**Control of volume per atom in TiTaCuRu (F-43m) by pressure**

Using VASP at the PBE level, we search for the pressure at which TiTaCuRu (F-43m) attains a volume per atom of 15.07 Å³, to within 0.02 Å³. The search is restricted to the discrete settings 0, 2, 4 and 6 GPa.

At 0 GPa, the first run returns 15.22 Å³. The result to date is too high. It is established that pressure lowers the volume per atom, so the search continues with 4 GPa, for which a value of 14.92 Å³ is obtained. The last two runs, joined by a straight line, indicate a setting of about 2.0 GPa. The nearest available choice is 2 GPa, returning 15.06 Å³. Agreement with 15.07 Å³ is thus achieved within the tolerance, concluding the search after three runs.